### Search over biaxial strain in the (001) plane for a target volume per atom in Ba2ZrTiO6 (P4/mmm)

We asked at which biaxial strain in the (001) plane the volume per atom of Ba2ZrTiO6 (P4/mmm) reaches 13.896 Å³, to within 0.020 Å³, and answered this with PBE calculations in VASP 6.6.1. Only the settings -0.75, 0, +0.75 and +1.5 % are accessible in these calculations.

We started at +0.75 %, which gives 14.189 Å³. At this point the value is too high. It is known that stretching a crystal usually gives it more volume. Following this, we chose -0.75 %, which gives 13.900 Å³. That result lies within the tolerance, so the search stops after two runs.